Dependence of the volume per atom of LaIn3 (Cu3Au type) on strain along [110] under uniaxial stress

We searched for the strain along [110] under uniaxial stress at which the volume per atom of LaIn3 (Cu3Au type) equals 26.223 Å³ to within 0.030 Å³. All runs used PET-OMAD-S as implemented in UPET. Only the settings 0, +1.5, +3 and +4.5 % can be computed.

We started at 0 % and obtained 25.984 Å³. So far the result is too low. It is known that stretching a crystal usually gives it more volume. The search therefore moves to +3 %. There the value is 26.313 Å³. Drawing a straight line through the last two results gives about +2.2 % for the target. The closest setting available, +1.5 %, gave 26.140 Å³. The search ends without a suitable setting. The neighbouring settings +1.5 % and +3 % bracket the target of 26.223 Å³. Both results lie outside the tolerance. The nearer result is 26.140 Å³, obtained at +1.5 %. Linear interpolation places the target at about +2.2 %.